Using PBE in VASP 6.6.1, we look for the strain along [1-100] under uniaxial stress that brings the effective electron mass of Mg2TiSiO6 (R3) to 2.20 mₑ, within 0.01 mₑ. You may choose only among -3, -2, -1 and 0 %, since no other settings can be run.

As a starting point, we take 0 %. The result is 2.12 mₑ. The first run was made at an extreme setting, and the result was below the target. This leaves settings on one side only. We therefore try -1 % next and obtain 2.18 mₑ. Since the last step fell short of the target, we go on to -3 %. The result is 2.23 mₑ. A straight line through the last two runs reaches the target at about -1.8 %. The nearest available setting is -2 %, which gives 2.20 mₑ. With this result close enough to 2.20 mₑ, the search ends after four runs.

All runs described so far are summarised below, in the order in which they were performed.

```
strain (%)  electron mass (mₑ)
0                         2.12
-1                        2.18
-3                        2.23
-2                        2.20
```